The task is to find the pressure that gives ScTaO4 (Pc) a lattice parameter b of 5.0772 Å. The result may differ from the target by 0.0008 Å. Each run uses vdW-DF-C09 in SIESTA. The only settings that can be computed are 0, 3, 6 and 12 GPa.

At 0 GPa, the first run gives 5.0937 Å. The current value is too high. From physics, pressure usually shortens the lattice parameters. The search therefore moves to 3 GPa. This run gives 5.0905 Å.

The last two runs define a straight line. That line meets the target at about 15.5 GPa. The next run is at the nearest available setting, 12 GPa, and gives 5.0776 Å. This is within the tolerance of the target. The search stops here.